Using PBEsol in VASP 6.6.1, runs at several settings of the biaxial strain in the (001) plane are made until the volume per atom of MgCdSn2O6 (Pmn2_1) lies within 0.02 Å³ of 11.52 Å³. Calculations are available only at -1.5, -0.75, 0, +0.75 and +1.5 %.

We start at 0 %, which gives 11.62 Å³. So far the value is too high. The next setting, -1.5 %, is chosen on the side indicated by the fact that stretching a crystal usually gives it more volume, and it gives 11.43 Å³. The last two runs, joined by a straight line, point to about -0.79 %. At -0.75 %, the nearest available setting, the result is 11.53 Å³. With this result inside the tolerance, the search is complete after three runs.